Finding the strain along [100] under uniaxial stress that gives Ge8TeSe5S2 (Pm) a wanted transverse strain

We want the transverse strain of Ge8TeSe5S2 (Pm) to come to 0.48 %, within 0.07 %, by changing the strain along [100] under uniaxial stress. Calculations with rev-vdW-DF2 in VASP show when it does. Only the settings -2, -1, +1 and +2 % are available for runs.

The first run, at +2 %, gives -0.62 %. The value is too low. Since a crystal that is stretched in one direction usually shrinks across it, the next setting to try is -1 %, which gives 0.33 %.

That step went the right way but not far enough, so we go on to -2 %. It gives 0.67 %. Neither -2 % nor -1 % lands within the tolerance, although their results lie on either side of 0.48 %. Of the two, -1 % comes closest, with 0.33 %. Linear interpolation suggests the target would be met at about -1.4 %.